Which biaxial strain in the (001) plane gives SnO (P4/nmm) the wanted density

For SnO (P4/nmm), the biaxial strain in the (001) plane is sought that brings the density to 6.571 g/cm³, within 0.020 g/cm³, using PBE+D3(BJ) calculations in VASP 6.6.1. Only the settings -3.6, -2.4, -1.2 and 0 % can be computed.

Run one, at -2.4 %: 6.621 g/cm³. It is known that stretching a crystal usually lowers its density. The value so far is too high, so the search continues with -1.2 %, which yields 6.505 g/cm³. No setting meets the tolerance. The results for -2.4 % and -1.2 % bracket the target of 6.571 g/cm³, but neither lies within tolerance. The closest is -2.4 %, at 6.621 g/cm³. A straight line between the two results reaches 6.571 g/cm³ at about -1.9 %.